So we have 12 crystals of space group R3 to pick from. Target minimum direct gap: 2.540 eV, tolerance 0.100 eV. Calculations are LAK in VASP, one crystal at a time. One thing to know: the crystal structures came from an earlier relaxation with PBE. We don't have to calculate the mean atomic mass. It's already known for every candidate:

```
candidate	mean atomic mass (u)
Al3BiO6	38.59
Al2GaInO6	33.45
Li2NbSbO6	32.45
AlGa3O6	33.21
NbAlCd2S6	53.71
Zr3Si3N8	33.57
Cd2GeSnO6	51.22
AlGa2InSe6	75.51
MgCdSn2O6	47.01
TaNbH2O6	37.19
Mg2HfSiO6	35.12
Li2TaNbS6	48.01
```

For crystals of space group R3, a higher mean atomic mass mostly goes with a smaller minimum direct gap. That is what earlier results show. So it guides our choice.

For Al3BiO6, the minimum direct gap is 3.465 eV. That's our starting point. Above target. Next is MgCdSn2O6, whose mean atomic mass is higher, at 47.01 u. We get 2.505 eV. That is close enough to 2.540 eV. We are done after two runs.